Locating the thickness of a film with (110) faces at which CdSe (zinc blende) reaches a set minimum direct gap

For CdSe (zinc blende), we look for the thickness of a film with (110) faces at which the minimum direct gap equals 1.76 eV to within 0.03 eV. Each run uses LDA in GPAW 26.7.0. Before these calculations, all structures were relaxed with a different method, PBEsol. The setting can take the values 4.3, 6.5, 8.6 and 10.8 Å, and runs at intermediate settings are not possible.

Starting from 8.6 Å, the calculation returns 1.23 eV.

The first value is too low, and one point gives no direction. The run at 10.8 Å returns 1.08 eV.

The last step went the wrong way, so the next run is at 4.3 Å, on the other side. It gives 1.76 eV.

That meets the target of 1.76 eV within the tolerance. The search ends after three runs.